A target density among crystals of space group R-3m

We want to find, among 16 crystals of space group R-3m, a crystal whose density is 6.6 g/cm³, allowing 0.4 g/cm³. The density is calculated for one candidate after another with PET-OMat-S in UPET 0.3.1. Each candidate's mean atomic mass is known in advance. Here they are.

```
candidate,mean atomic mass (u)
Bi2Te3,160.2
FeCo2Pd4,85.6
KInS2,54.5
Ba2PBr,96.4
ScVC2,30.0
Li3AgCl4,33.8
La2AlPt3,148.3
Ga2FePt4Re,145.2
Ti2SiC,34.0
Sr2SeS,71.6
BaGaAg2,105.7
CoNi4Si10,38.3
Rh4AsP,86.3
Cu6AsP3,54.9
Ca2PI,59.5
Al3Pt,69.0
```

For crystals of space group R-3m, earlier results suggest that where the mean atomic mass is higher, the density is mostly higher as well. That points us toward the next candidate.

1. The first candidate is Ca2PI, and its density comes out as 3.3 g/cm³.
2. Too low. The next candidate, BaGaAg2, has a higher mean atomic mass of 105.7 u and gives 6.4 g/cm³.

That matches the target of 6.6 g/cm³, so this crystal is the one sought.